## Exercise: matching a bulk modulus within a set of crystals of space group R3m

Problem: which of 13 crystals of space group R3m has a bulk modulus of 50.4 GPa, within 2.0 GPa? The bulk modulus is calculated for one candidate at a time with MACE-MPA-0 in MACE 0.3.16.

Before starting, we collect the volume per atom of each candidate from earlier calculations in a table.

| candidate | volume per atom (Å³) |
|---|---|
| BaZrPI | 29.624 |
| InBiSbAs | 28.305 |
| SiGe7Sn2 | 25.269 |
| ScSbO3 | 15.408 |
| MgAlGaSe4 | 24.591 |
| MgZnTe2 | 32.221 |
| MgSeO | 16.442 |
| AlAgTe2 | 31.955 |
| SnPbSeS | 27.608 |
| Cu4SiP10 | 16.811 |
| GaIn4Sb3As2 | 32.283 |
| ZnHg4S5 | 25.699 |
| TaNbV3Mn | 14.765 |

To guide the choice, we use a trend from earlier results for crystals of space group R3m: those with a larger volume per atom mostly have a lower bulk modulus.

The first candidate is MgSeO, whose bulk modulus comes out as 90.2 GPa. To bring the result down, the search picks a crystal with a larger volume per atom: SiGe7Sn2 (25.269 Å³). It gives 63.2 GPa. The last two results, joined by a straight line, point to a volume per atom of about 29.454 Å³. Nearest among those left is BaZrPI (29.624 Å³), which yields 34.2 GPa. Drawing a straight line through the last two points suggests a volume per atom of roughly 27.191 Å³. We take SnPbSeS, with 27.608 Å³, and obtain 45.0 GPa. A straight line through the last two results puts the target at a volume per atom of about 26.600 Å³. Of the remaining candidates, ZnHg4S5 (25.699 Å³) comes nearest and gives 50.5 GPa. That result matches the target of 50.4 GPa, and the search stops after five runs.